Here's a search for the biaxial strain in the (001) plane at which Zr2HfTiO8 (I-4) has a band gap of 3.14 eV (tolerance 0.01 eV). All runs are PBEsol, done in GPAW 26.7.0. Runs are limited to 0, +1, +2 and +3 %, and no other settings are available.

I started at +1 % and got 3.32 eV. That's too high, and from one run there's no telling which way to go, so the second run is at +3 %. It gives 3.14 eV. Good enough, as it's inside the tolerance, and the search ends there.